Finding the number of layers that gives a target electron affinity for ZrSe2 (CdI2 type)

Calculations with LDA in SIESTA 5.4.2 were used to find the number of layers at which the electron affinity of ZrSe2 (CdI2 type) is 5.613 eV, within 0.007 eV. The structures had been relaxed with PBE+D3(BJ) beforehand. There are no runs outside 1, 2, 3 and 4 layers, so intermediate settings cannot be checked.

Starting at 1 layer gives 5.481 eV. Too low at the extreme setting means the remaining settings are all on one side. The next run uses 3 layers and returns 5.590 eV.

The change was in the right direction but too small. A run at 4 layers gives 5.612 eV. This meets the target within the tolerance. Total: three runs.